Here we ask which of 17 crystals that contain hafnium comes within 0.200 eV of a band gap of 5.091 eV. Calculations with r2SCAN in VASP are run for one candidate after another. The crystal structures had been relaxed beforehand with PBEsol.

We already know the mean atomic mass of all candidates, as the following table shows.

| candidate | structure | mean atomic mass (u) |
|---|---|---|
| Zr3Hf3O2 | C2 | 105.14 |
| ZrHf3O8 | P1 | 62.89 |
| BaSrHf2O6 | Amm2 | 67.79 |
| BaSrZrHfO6 | P4/nmm | 59.07 |
| SrHfO3 | cubic perovskite | 62.82 |
| HfSi3O8 | C2 | 32.56 |
| HfVRe | Imma | 138.55 |
| ZrHfTi4N6 | Pm | 45.44 |
| ZrHf3O8 | P-42m | 62.89 |
| HfTi2Pb3O9 | Pm | 69.32 |
| HfTi2NbO8 | C2/m | 41.26 |
| Hf2CN | P-6m2 | 95.75 |
| HfSnPb2O6 | Amm2 | 80.76 |
| HfSiCO6 | P1 | 34.95 |
| Hf3Co3SiGe2 | P-6 | 98.40 |
| BaHf2PbO6 | P4/mmm | 79.75 |
| ZrHf2Pb3O9 | Cm | 80.92 |

Among crystals that contain hafnium, a higher mean atomic mass usually goes with a smaller band gap, according to earlier results. This helps us decide which candidate to try next.

Starting with SrHfO3, we find a band gap of 4.361 eV. The result is below the target. We therefore move to a lower mean atomic mass and try BaSrZrHfO6 (59.07 u), which gives 3.988 eV. BaSrZrHfO6 did not behave as the rule of thumb suggested: its result moved away from the target. So the mean atomic mass is not the whole story, and we keep searching. We are too low, which points to a crystal with a lower mean atomic mass. With 45.44 u, ZrHfTi4N6 fits, and it gives 0.000 eV. The result for ZrHfTi4N6 moved away from the target, against the rule of thumb, so mean atomic mass is not all that matters. The search goes on. We are too low, which points to a crystal with a lower mean atomic mass. With 32.56 u, HfSi3O8 fits, and it gives 5.680 eV. A linear estimate from the last two results suggests a mean atomic mass of roughly 33.90 u. HfSiCO6, with 34.95 u, is the nearest candidate left, and its result is 5.284 eV. With that, this crystal meets the target of 5.091 eV, and no further candidates need checking.